Here we search for one setting. What thickness of a film with (001) faces brings the electron affinity of NaClO4 (Cmcm) to 2.128 eV? We accept any result within 0.010 eV. The runs use VASP with PBEsol. Keep in mind that we cannot pick any setting we like. Runs exist for 3.6, 7.1, 10.7 and 14.2 Å and nothing else.

The first run is at 10.7 Å. It gives 2.076 eV. Too low. We need a second point to see which way the value moves. At 3.6 Å it is 1.907 eV.

The last step went the wrong way. So we go to the other side, to 14.2 Å. It gives 2.131 eV. The result lies within the tolerance. The search is over after three runs.